Which biaxial strain in the (001) plane gives HfTi2CrN4 (Pmmm) the wanted strain normal to the plane

At which biaxial strain in the (001) plane does the strain normal to the plane of HfTi2CrN4 (Pmmm) reach −1.2 %, within 0.1 %? We answer this with PBEsol calculations in Quantum ESPRESSO 7.5. The search is limited to the settings -2, -1, +1 and +2 %.

Starting at +1 %, the calculation gives −0.6 %. The value so far is too high. Since a crystal that is stretched in a plane usually gets thinner across it, the search moves to +2 %, which gives −1.2 %. The result matches the target of −1.2 % within the tolerance, and the search stops after two runs.